Finding a maximum zone-centre phonon frequency without LO shift match among crystals of three elements

Search across 10 crystals of three elements. Target maximum zone-centre phonon frequency without LO shift: 307.53 cm⁻¹ ± 20.00 cm⁻¹. Each candidate is run with PBE in VASP 6.6.1.

Earlier calculations supply volume per atom for all candidates, listed below.

```
candidate  structure  volume per atom (Å³)
MgCdO2          P3m1                14.542
CaMoO4        I4_1/a                13.492
TaCuO3          Cmcm                16.442
Ti2AlCu         Pmmm                15.277
TaPO          P2_1/c                14.529
GaPO4            I-4                15.604
Tl3SbTe3         R3m                37.800
Li2GaPb       P4/mmm                19.446
ZnHgS2          P3m1                23.443
AlGa2N3         P3m1                11.384
```

Earlier results for crystals of three elements show that a larger volume per atom mostly comes with a lower maximum zone-centre phonon frequency without LO shift. This guides the choice of candidate.

1. Run 1, Li2GaPb: 340.12 cm⁻¹.
2. This is too high, so a crystal with a larger volume per atom comes next: ZnHgS2, whose volume per atom is 23.443 Å³. It gives 307.09 cm⁻¹.

Match found after two runs: this is the crystal that was sought.